For TaCo3 (Cu3Au type), a density of 12.78 g/cm³ is wanted, with a tolerance of 0.01 g/cm³. The pressure is changed from run to run, and the density is calculated each time with r2SCAN in GPAW. It should be kept in mind that runs are possible at 0, 1.5, 3 and 4.5 GPa and at no other settings.

The first run is made at 0 GPa, and a value of 12.64 g/cm³ is obtained. The result obtained so far is too low. This can be corrected by using the fact that pressure raises the density. On that basis 1.5 GPa is chosen, giving 12.71 g/cm³.

From the last two runs, a straight line gives about 3.0 GPa for the target. The closest available setting, 3 GPa, is chosen, and 12.78 g/cm³ is found. The difference from the target, 12.78 g/cm³, is now within the tolerance, so the search can be ended.